The question is at which biaxial strain in the (001) plane the strain normal to the plane of Sb2S3 (C2/m) reaches 2.0 %, within 0.4 %. Calculations with PBE+D3(BJ) in the unnamed plane-wave code answer it. The set of accessible settings is limited to -3, -1.5, +1.5 and +3 %.

The first run is made at +1.5 %. It gives -1.8 %. The last result was too low. It follows from physics that a crystal that is stretched in a plane usually gets thinner across it. The search accordingly proceeds to -1.5 %. The run gives 1.9 %. The condition is fulfilled. No further runs are needed.